Which share of C replaced by N brings the lattice parameter a of HfC (rock salt) to 4.62 Å, within 0.01 Å, was established by successive CHGNet 0.3.0 calculations with the chgnet package. Only the settings 0, 25, 50, 75 and 100 % can be examined, as the runs are restricted to these values.

The first calculation, at 75 %, gives 4.56 Å. Since the value falls short of the target and one run gives no indication of direction, the next calculation is placed at 100 %, yielding 4.53 Å. A linear estimate based on the two most recent runs places the target near 25 %, so the next calculation is made at 25 %, the closest available setting. It yields 4.62 Å. That result falls within the tolerance, which brought the search to an end.

A summary of every run described above, listed in chronological order, is provided in the table below.

| share replaced (%) | a (Å) |
|---|---|
| 75 | 4.56 |
| 100 | 4.53 |
| 25 | 4.62 |